Selecting from crystals of two elements by volume per atom

With optB86b-vdW in VASP, the volume per atom of 13 crystals of two elements is calculated in turn to find one within 0.8 Å³ of 12.3 Å³.

The table lists the known mean atomic mass of every candidate.

```
candidate    structure  mean atomic mass (u)
HfS2         CdI2 type                    81
GaSb       zinc blende                    96
PtTe2        CdI2 type                   150
Al2O3             R-3c                    20
SnS2         CdI2 type                    61
SnO             P4/nmm                    67
PtS2         CdI2 type                    86
BN                 R3m                    12
SnO2            rutile                    50
Au2Pb      cubic Laves                   200
HgSe       zinc blende                   140
HgS        zinc blende                   116
HfTe2        CdI2 type                   145
```

For crystals of two elements, earlier results link a higher mean atomic mass to a larger volume per atom in most cases, which guides the choice of candidate. Calculated first, PtTe2 gives 25.0 Å³. This is above the target. A candidate with a lower mean atomic mass should help, and SnS2 has one, at 61 u. Its result is 23.1 Å³. This is more than the target, which points toward a lower mean atomic mass. Al2O3, with 20 u, gives 8.6 Å³. That is too low, so a crystal with a higher mean atomic mass comes next: SnO2, with 50 u. It gives 12.4 Å³. That meets the target of 12.3 Å³, and the search stops after four runs.